### Determination of the pressure yielding a specified band gap for Y2Hf2O7 (Fd-3m)

The question is at which pressure the band gap of Y2Hf2O7 (Fd-3m) comes to 3.20 eV, within 0.01 eV. It was answered by calculations with PBE using SIESTA 5.4.2. Prior to these calculations, the structures were relaxed with PBEsol. Runs are restricted to the settings 0, 4, 8 and 16 GPa.

The search was begun at 0 GPa, where 3.26 eV was obtained. With the first run placed at the end of the range and its value found to be too high, the settings on one side were excluded. The calculation at 8 GPa followed and gave 3.14 eV. According to a straight line through the two latest results, the target lies at about 4.0 GPa. At 4 GPa, the nearest possible setting, 3.20 eV was obtained. The value agrees with the target of 3.20 eV within the tolerance, and the search was therefore stopped after three runs.